Search for a specified volume per atom among crystals that contain oxygen

The task is to identify which of 13 crystals that contain oxygen has a volume per atom of 18.3 Å³, within 0.3 Å³. The volume per atom is calculated for one candidate at a time with PBE+U in VASP 6.6.1.

The mean atomic mass of each candidate is already known and is listed below.

```
candidate   structure  mean atomic mass (u)
BaMn3O6          C2/m                    40
Rb3Co2O4         Cmcm                    49
Ni5BiO8          R-3m                    45
Rb2CoTe2O6       C2/m                    53
MgNb2V2O9      Cmc2_1                    33
KVCrO5         Pmn2_1                    28
NdCrTeO6        P-31c                    47
HfNb2FeO8          P2                    46
V2Ni3P2O14        P-1                    27
Gd2TiS3O2        Pbam                    61
Cr4B6O15           P1                    21
Ni6MoO12          R-3                    34
Mn2FeO4          Imm2                    33
```

The selection relies on a trend seen in earlier results for crystals that contain oxygen: those with a higher mean atomic mass mostly have a larger volume per atom.

1. For Mn2FeO4, the first candidate, the calculated volume per atom is 11.6 Å³.
2. The result lies below the target, so Rb2CoTe2O6 is taken next because of its higher mean atomic mass of 53 u. It gives 18.3 Å³.

The search is therefore complete, with this crystal as the result after two runs.